We want the biaxial strain in the (0001) plane that brings the density of In6Sb5As (P3m1) to 5.152 g/cm³. A deviation of up to 0.010 g/cm³ is accepted. The runs use PET-OMat-S, in UPET. The available settings are 0, +1, +2 and +3 %. No others can be run.

To begin, we take 0 %. This yields 5.371 g/cm³. The result so far is too high. Physics gives a guide here: stretching a crystal usually lowers its density. Following it, we choose +2 % and obtain 5.223 g/cm³. From the last two runs, a linear estimate gives roughly +3.0 %. The closest setting we can use is +3 %. There the value is 5.149 g/cm³. The target is met, so the search finishes.